This search uses PBEsol in the unnamed plane-wave code to find out at which biaxial strain in the (0001) plane the density of AlGa2P3 (P3m1) comes to 3.48 g/cm³, within 0.01 g/cm³. The available settings are limited to -1.2, 0, +1.2 and +2.4 %.

Run one is at +2.4 % and comes out at 3.42 g/cm³. The value so far is too low. Since stretching a crystal usually lowers its density, the next run uses +1.2 %, which gives 3.48 g/cm³. The run at +1.2 % gives 3.48 g/cm³ and meets the target. The search took two runs in total.